GaAlAs2 (R3m): uniaxial stress against strain along [0001] under uniaxial stress

Target: uniaxial stress of GaAlAs2 (R3m) equal to -0.93 GPa ± 0.20 GPa, varying the strain along [0001] under uniaxial stress. Method: PBE, run in VASP. Only the settings -1.5, -0.75, +0.75 and +1.5 % can be computed.

Run 1: at -1.5 %, result -1.84 GPa. Present result: too low. Relevant relation: more stretching needs more tensile stress. Next setting: +0.75 %. Result at +0.75 %: 0.91 GPa.

The linear estimate based on the last two runs is -0.76 %. At -0.75 %, the nearest setting available, the result is -0.91 GPa. The tolerance is met, and no further runs are needed. The search took three runs.